Which of 14 crystals of space group C2/m has a longitudinal speed of sound of 5.85 km/s, within 0.10 km/s? To find out, I calculated the longitudinal speed of sound with PET-OMat-S in UPET for one candidate after another.

For reference, this table shows the mean nearest-neighbour distance of each candidate from earlier calculations.

<table>
<tr><th>candidate</th><th>mean nearest-neighbour distance (Å)</th></tr>
<tr><td>Na3Li2Cl5</td><td>2.680</td></tr>
<tr><td>Li2CrCoO4</td><td>1.982</td></tr>
<tr><td>W3Mo5N8</td><td>2.171</td></tr>
<tr><td>Zr7HfC6N2</td><td>2.320</td></tr>
<tr><td>Co2NiRuSi8</td><td>2.332</td></tr>
<tr><td>Zr2HfCrN4</td><td>2.192</td></tr>
<tr><td>Ga2Ni3Sn2</td><td>2.473</td></tr>
<tr><td>Fe7Ni</td><td>2.457</td></tr>
<tr><td>CaZrC4</td><td>1.664</td></tr>
<tr><td>Ti2AlN3</td><td>2.048</td></tr>
<tr><td>CoNi2</td><td>2.458</td></tr>
<tr><td>Na7Ag2P3</td><td>2.596</td></tr>
<tr><td>TaMo3N2</td><td>2.121</td></tr>
<tr><td>NbWMo2</td><td>2.768</td></tr>
</table>

For crystals of space group C2/m, the earlier data suggest a pattern: the mean nearest-neighbour distance and the longitudinal speed of sound mostly move in opposite directions. So when I needed a lower longitudinal speed of sound, I looked at candidates with a larger mean nearest-neighbour distance.

For the first candidate, Ga2Ni3Sn2, I obtained 4.29 km/s.

To bring the value up, I turned to a crystal with a smaller mean nearest-neighbour distance. That was W3Mo5N8, at 2.171 Å, which gave 7.40 km/s.

Following a straight line through the last two results leads to a mean nearest-neighbour distance of about 2.322 Å. I ran Zr7HfC6N2, the nearest remaining candidate at 2.320 Å, and obtained 7.67 km/s.

Against the rule of thumb, Zr7HfC6N2 took the value further from the target. The mean nearest-neighbour distance evidently does not decide everything, but I continued the search. Since the result was too high, the next candidate needed a larger mean nearest-neighbour distance. I chose CoNi2, with 2.458 Å, and got 5.92 km/s.

With this result within the tolerance, the search is over after four runs, and this is the crystal I was after.